## Finding the biaxial strain in the (001) plane that gives TiNbCo6 (P4/mmm) a chosen in-plane stress

We want to find the biaxial strain in the (001) plane at which TiNbCo6 (P4/mmm) has an in-plane stress of 1.8 GPa, within 0.4 GPa. To find it, we use calculations with PET-OMat-S, carried out in UPET. Calculations are available only at the following settings: -1.5, -0.75, +0.75 and +1.5 %.

At -0.75 %, the first calculation gives -2.0 GPa. The value so far is too low. Since more stretching needs more tensile stress, the next setting should lie on the side this indicates, so we try +1.5 %. It gives 3.4 GPa. A linear estimate from the last two runs puts the target at about +0.83 %. The nearest setting we can use is +0.75 %, and it gives 1.8 GPa. With this, the target of 1.8 GPa is met within the tolerance, and the search is complete.